For AlGaPN (R3m), the thickness of a film with (11-20) faces giving a mean nearest-neighbour distance of 1.931 Å, within 0.002 Å, was sought. The runs used PBE in the unnamed code. Runs were available for 3.5, 5.2, 7 and 8.7 Å, and only for these.

At 7 Å, the starting point, the result was 1.936 Å. Too high so far. The direction could not be told from one run, so a run at 3.5 Å was added, which gave 1.904 Å.

The target was enclosed by the runs at 3.5 Å and 7 Å. The next run, at 5.2 Å, lay between them and gave 1.930 Å. The result lay within the tolerance of the target, so no further runs were made.

The following table records every run in the order it was made.

```
thickness (Å)  mean nearest-neighbour distance (Å)
7                                            1.936
3.5                                          1.904
5.2                                          1.930
```